## A search over biaxial strain in the (0001) plane for a chosen mean nearest-neighbour distance of Cd4Te2SeS (P3m1)

The aim was to find the biaxial strain in the (0001) plane at which the mean nearest-neighbour distance of Cd4Te2SeS (P3m1) reached 2.7143 Å, within 0.0010 Å. This was done with MACE-MPA-0 calculations in MACE. The calculations were restricted to the settings -1.5, -0.75, 0, +0.75 and +1.5 %, and no other values were accessible.

A first run was made at 0 % and gave 2.7201 Å.
The value so far was too high. Since stretching a crystal usually moves its atoms apart, the next run used -1.5 %, which gave 2.7091 Å.
A linear estimate from the last two runs put the target at about -0.79 %, so the next run was made at the nearest available setting, -0.75 %. It gave 2.7146 Å.
This was within the tolerance, and the search ended there.